Selecting a crystal with a target effective hole mass from crystals of space group P3m1

The question addressed here is which of 11 crystals of space group P3m1 has an effective hole mass of 0.380 mₑ, within 0.010 mₑ. The effective hole mass is calculated with PBEsol in GPAW for one candidate at a time. The geometries were not relaxed anew here, but taken from an earlier relaxation with r2SCAN.

The minimum direct gap of each candidate, known from earlier calculations, is listed in the following table.

```
candidate  minimum direct gap (eV)
GaInN2                         0.3
BeCd2SeS2                      0.8
B3SbAsP                        1.5
Si2GePbO8                      1.4
BePb2SeS2                      1.2
BeCd2Se3                       0.8
Zn2BeS3                        2.7
InBN2                          0.9
Al3SbAsP                       0.7
ZnBeTe2                        1.9
Zn2TeSe                        0.4
```

Previous results for crystals of space group P3m1 suggest a common trend: where the minimum direct gap is larger, the effective hole mass is mostly larger as well, and the search draws on this.

The first crystal calculated is Zn2TeSe, which gives 0.226 mₑ. The result lies below the target, so the next candidate should have a larger minimum direct gap. This is BeCd2SeS2, whose minimum direct gap is 0.8 eV, and it yields 0.300 mₑ. A linear estimate based on the last two results suggests a minimum direct gap of about 1.2 eV. Of the remaining crystals, BePb2SeS2 (1.2 eV) lies nearest to this, and its result is 0.581 mₑ. Drawing a straight line through the two most recent results places the target near a minimum direct gap of 0.9 eV, so InBN2, the closest of those left at 0.9 eV, is calculated next and yields 0.379 mₑ. InBN2 meets the target with 0.379 mₑ, and the search ends after four runs.